Tuning the biaxial strain in the (0001) plane to reach a chosen band gap in KCaCO3F (P-6m2)

The goal is a band gap of 4.981 eV for KCaCO3F (P-6m2), within 0.004 eV. We look for the biaxial strain in the (0001) plane that gives it. The runs use r2SCAN in VASP 6.6.1. Nothing between the listed points is computed. The available settings are -2, -1, 0, +1 and +2 %.

We start at 0 %. The result is 4.963 eV. We are below the target. To learn which way to move, we run at +2 %. The result is 4.910 eV. From a straight line through the last two runs, the target sits at roughly -0.7 %. Running at -1 %, the closest option, gives 4.980 eV. That is close enough to the target. The search took three runs.